# Locating a prescribed density of states near the Fermi level among crystals that contain carbon

Among 13 crystals that contain carbon, a crystal is sought whose density of states near the Fermi level lies within 0.020 states/eV per atom of 0.098 states/eV per atom. The density of states near the Fermi level is obtained candidate by candidate from PBE+SOC calculations in GPAW 26.7.0. The structures used here were relaxed beforehand with PBE. For all candidates the mean atomic mass is available in advance. The values are as follows.

| candidate | structure | mean atomic mass (u) |
|---|---|---|
| TiNbC | P3m1 | 50.9 |
| HfTaC2 | R-3m | 95.9 |
| LaNi2B2C | I4/mmm | 48.3 |
| VMoC2 | P4/mmm | 42.7 |
| MoC | WC type | 54.0 |
| LuNi2B2C | I4/mmm | 54.3 |
| HfC | rock salt | 95.3 |
| ZrTi2VC4 | Pmmm | 35.7 |
| Nb2SiC | P4/mmm | 56.5 |
| TaWCN | Pmm2 | 97.7 |
| TaSi3C4 | P3m1 | 39.2 |
| HfWC2 | R-3m | 96.6 |
| Sn5C3 | P-43m | 78.7 |

Within crystals that contain carbon, earlier results suggest that the density of states near the Fermi level is mostly lower where the mean atomic mass is higher. The candidates are chosen with this in mind. The first candidate is HfC, whose density of states near the Fermi level comes out as 0.134 states/eV per atom. The last result is too high, so a crystal with a higher mean atomic mass was taken next: TaWCN, with a mean atomic mass of 97.7 u. It gave 0.095 states/eV per atom. This identifies the crystal sought, and no further candidates need to be examined.